The target is a shear modulus of 26.97 GPa, with a tolerance of 6.00 GPa. The candidates are 10 crystals of space group Imm2. The shear modulus comes from PET-MAD-S 1.6 calculations in UPET, one crystal at a time.

The table lists the mean nearest-neighbour distance of each candidate, taken from earlier calculations.

| candidate | mean nearest-neighbour distance (Å) |
|---|---|
| GeSn5Pb4 | 2.83 |
| Zr3HfNbC3N2 | 2.27 |
| TiSi4C5 | 1.90 |
| Al5SbP4 | 2.40 |
| Al4GaAs2P3 | 2.39 |
| TaNbVC3 | 2.16 |
| GaIn2Sb3 | 2.72 |
| ZrSi4C5 | 1.91 |
| BeCd2SeS2 | 2.28 |
| Au2SnTe3 | 2.73 |

For crystals of space group Imm2, the shear modulus mostly falls as the mean nearest-neighbour distance rises. Earlier results show this. The choice of the next candidate follows it.

First candidate: Zr3HfNbC3N2, with a shear modulus of 157.52 GPa. This is too high. A crystal with a larger mean nearest-neighbour distance is next: GeSn5Pb4, with 2.83 Å. It gives 16.33 GPa. The last two points, joined by a straight line, reach the target near a mean nearest-neighbour distance of 2.79 Å. Au2SnTe3 is the nearest candidate left (2.73 Å). It gives 11.80 GPa. Au2SnTe3 did not behave as the rule of thumb expects. Its result went further from the target. So the mean nearest-neighbour distance alone does not decide. Since the value is too low, GaIn2Sb3 is chosen for its smaller mean nearest-neighbour distance of 2.72 Å. Its result is 23.43 GPa. This crystal is the one sought. The search ends.